# Picking one of the films that contain indium by its surface energy

We have 10 films that contain indium. We want one with a surface energy of 1.53 J/m², give or take 0.03 J/m². Each candidate is calculated separately with r2SCAN in VASP 6.6.1.

Before we start, let us look at what is known. Earlier calculations provide the mean nearest-neighbour distance of each candidate. The table lists them.

```
candidate,crystal structure,film,mean nearest-neighbour distance (Å)
Cr2In(110),I4/mmm,4.3 Å,2.2712
InCl(100),Cmcm,6.4 Å,2.7442
La2InNi2(100),P4/mbm,7.5 Å,2.5913
GaIn2SbAs2(010),Cm,6.4 Å,2.5561
AlIn2P2N(11-20),P3m1,7.7 Å,2.2284
AlIn2SbAs2(100),Imm2,8.7 Å,2.5758
InN(110),zinc blende,14.1 Å,2.1356
InCd2CuS4(100),I-42m,11.3 Å,2.3886
Al2InSb2As(010),Cm,8.7 Å,2.5521
Ga2InAs3(010),Imm2,6.2 Å,2.4782
```

Earlier results for films that contain indium show a trend. Those with a larger mean nearest-neighbour distance mostly have a lower surface energy. We use this to guide our choice.

1. First we calculate AlIn2SbAs2(100). The result is 0.55 J/m².
2. This falls short of the target. Next we look for a smaller mean nearest-neighbour distance. We take InN(110), whose mean nearest-neighbour distance is 2.1356 Å. It yields 1.53 J/m².

That is a match. The crystal meets the target of 1.53 J/m², and the search ends after two runs.